Matching a target lattice parameter b among crystals of space group P2_1 that contain antimony

The question was which of 10 crystals of space group P2_1 that contain antimony had a lattice parameter b of 6.64 Å, within 0.05 Å. The lattice parameter b was calculated for one candidate at a time with PBEsol in VASP.

The candidates are listed below with their known mean atomic mass.

```
candidate     mean atomic mass (u)
Ir2SbAsS2                      108
Pt2Bi3Sb                       190
Al2GaInSbAs3                    73
RhIrSb2Se2                     116
Co2SbAsSe2                      79
InNi2Sb                         88
Fe2SbAsS2                       62
Pd2Sb2TeSe                     110
Pd2Sb2PI                       102
Pt2SbN3                         92
```

The search was guided by a trend seen earlier for crystals of space group P2_1 that contain antimony: where the mean atomic mass was higher, the lattice parameter b was mostly larger as well.

First, Fe2SbAsS2 was taken, giving a lattice parameter b of 5.73 Å. To raise the value, RhIrSb2Se2 was calculated next, its mean atomic mass being 116 u and thus higher. The result was 6.18 Å. Since the value fell short of the target, the next candidate was Pt2Bi3Sb, with a higher mean atomic mass of 190 u. Its result was 6.66 Å. The crystal therefore met the requirement, and the search stopped here.